Picking out one of the crystals of space group R-3m that contain selenium with a given elastic constant C12

Here there are 11 crystals of space group R-3m that contain selenium, and the goal is the one whose elastic constant C12 comes to 43.5 GPa, within 1.0 GPa. Each candidate is calculated separately with PBEsol, using VASP 6.6.1.

Earlier calculations provide the formation energy for all of the candidates, collected in this table:

| candidate | formation energy (eV/atom) |
|---|---|
| SrPbSe2 | -1.286 |
| BaHgSe2 | -1.017 |
| TlBiSe2 | -0.421 |
| ScTlSe2 | -1.244 |
| CaPbSe2 | -1.267 |
| MgCdSe2 | -0.847 |
| MgPbSe2 | -0.865 |
| Zn2SeS | -0.465 |
| InAgSe2 | -0.326 |
| AgBiSe2 | -0.259 |
| LuTlSe2 | -1.303 |

Among earlier results for crystals of space group R-3m that contain selenium, those with a higher formation energy mostly have a higher elastic constant C12, so that is what guides the choice here.

1. Beginning with SrPbSe2, we get an elastic constant C12 of 25.1 GPa.
2. Since that is too low, MgCdSe2, with a higher formation energy of -0.847 eV/atom, is next. Result: 41.3 GPa.
3. We're below the target, so we pick Zn2SeS, whose formation energy of -0.465 eV/atom is higher. That gives 66.3 GPa.

Let me sum up where we are. The rule behind the search, together with the results in hand, narrows the formation energy of the crystal we need to the range from -0.847 eV/atom to -0.465 eV/atom. None of the remaining untried candidates sits inside it, so the search stops here. The closest value we saw was 41.3 GPa, and it belongs to MgCdSe2.